The density of MgGeN2 (P3m1) is to be brought to 4.35 g/cm³, within 0.01 g/cm³, by adjusting the strain along [0001] under uniaxial stress. Each setting is calculated with TPSS using VASP 6.6.1. Calculations are available only at the following settings: -1.5, 0, +1.5 and +3 %.

A first calculation at 0 % gives 4.31 g/cm³.

The next run uses −1.5 % and gives 4.35 g/cm³. This choice follows from the value so far being too low, since stretching a crystal usually lowers its density.

The result agrees with the target of 4.35 g/cm³ within the tolerance, so the search stops here.